### Screening crystals of space group Cmc2_1 by their volume per atom

We want a crystal with a volume per atom of 10.6 Å³, give or take 0.6 Å³, from a set of 11 crystals of space group Cmc2_1. Each candidate gets its own PBE+U calculation in VASP 6.6.1.

Already known for all candidates is the mean atomic mass, listed below.

```
candidate,mean atomic mass (u)
Mg3Mn2O7,24.6
MgNb2Cr2O9,32.7
Ni3HgOF6,46.1
Na2Mn3SnO8,32.7
Li2VMn3O8,25.5
BaNb2Mn2O9,41.2
BaEuPbP2,111.7
Gd3AlSe2S4,78.5
Mn2In3FeO9,43.6
Lu2Mn2BiO7,65.1
YSc2CrO6,32.7
```

The choice is guided by earlier results for crystals of space group Cmc2_1. There, crystals with a higher mean atomic mass mostly had a larger volume per atom. For Mn2In3FeO9, the first candidate, the calculation gives 12.2 Å³. The last result sits above the target. Next comes BaNb2Mn2O9, with its lower mean atomic mass of 41.2 u, and it gives 13.8 Å³. Against the rule of thumb, BaNb2Mn2O9 ends up further from the target. The mean atomic mass is not the only thing that matters here. Since the result is too high, we turn to Li2VMn3O8, which has a lower mean atomic mass (25.5 u). It gives 10.3 Å³. This crystal meets the target, and we stop.